Among 11 crystals that contain carbon, one is wanted with a minimum direct gap of 1.54 eV, give or take 0.10 eV. The minimum direct gap comes from rSCAN calculations in VASP 6.6.1, run for one candidate at a time. All calculations start from structures that had already been relaxed with r2SCAN.

Each candidate's mean atomic mass is already available, as listed here.

```
candidate    structure  mean atomic mass (u)
TiSiC2            P3m1                 24.99
Ti2Si3C5           R3m                 24.00
SiC             P6_3mc                 20.05
SiC                R3m                 20.05
GeC           wurtzite                 42.32
SiC        zinc blende                 20.05
K2CO3           P2_1/c                 23.03
Ag2CO3          P2_1/m                 45.96
ZrSiC2             R3m                 35.83
Si4SnC5           Imm2                 29.11
SiC           wurtzite                 20.05
```

In earlier results for crystals that contain carbon, the ones with a higher mean atomic mass mostly had a smaller minimum direct gap. This serves as a guide for the search.

1. A first calculation for SiC (zinc blende) yields a minimum direct gap of 5.08 eV.
2. That is too high, so the next candidate has a higher mean atomic mass: GeC, with 42.32 u. It gives 3.27 eV.
3. To bring the value down, a crystal with a higher mean atomic mass is needed. Ag2CO3, with a mean atomic mass of 45.96 u, gives 1.54 eV.

This is the crystal that was being looked for, so the search ends here.